Selecting among crystals that contain vanadium by elastic constant C11

The question is which of 15 crystals that contain vanadium has an elastic constant C11 of 417 GPa, within 10 GPa. The elastic constant C11 is calculated with PET-MAD-S 1.6 in UPET 0.3.1, for one candidate at a time.

The following table collects known values. It lists the volume per atom of each candidate, as found in earlier calculations.

| candidate | structure | volume per atom (Å³) |
|---|---|---|
| ZrV3C4 | R-3m | 9.96 |
| Zr4VC5 | R-3m | 12.26 |
| V4Au5 | I4/mmm | 15.78 |
| Na3VSe4 | I-43m | 24.59 |
| Na2VBiO6 | R3 | 12.70 |
| Ta2Nb3VN6 | P3m1 | 10.50 |
| Ti3V2CN4 | R3m | 9.26 |
| Zr2VN3 | P-6m2 | 11.11 |
| VGaC2 | R3m | 12.01 |
| Zr2HfV2N5 | R-3m | 10.65 |
| V2Ga | I4/mmm | 13.75 |
| VMoC2 | P4/mmm | 9.74 |
| TiV2H4 | I4_1/a | 7.38 |
| VN | wurtzite | 10.66 |
| Sr2VGaO6 | P4/mmm | 11.49 |

Among crystals that contain vanadium, the volume per atom and the elastic constant C11 mostly move in opposite directions. So a larger volume per atom points to a lower elastic constant C11. This guides the next choice.

The search starts with Sr2VGaO6. It gives 316 GPa. This falls short of the target. The next crystal, Ti3V2CN4, has a smaller volume per atom of 9.26 Å³. Its result is 456 GPa. A linear estimate from the last two results places the target near a volume per atom of 9.88 Å³. The closest remaining candidate is ZrV3C4 (9.96 Å³). It gives 448 GPa. The value is too high. So the search moves to a larger volume per atom. The next candidate is VN (10.66 Å³), which gives 242 GPa. The value is too low. So the search moves to a smaller volume per atom. The next candidate is Ta2Nb3VN6 (10.50 Å³), which gives 553 GPa. This lies above the target. A crystal with a larger volume per atom is tried next: Zr2HfV2N5, at 10.65 Å³. The result is 413 GPa. The value is close enough to 417 GPa. This crystal is therefore the answer.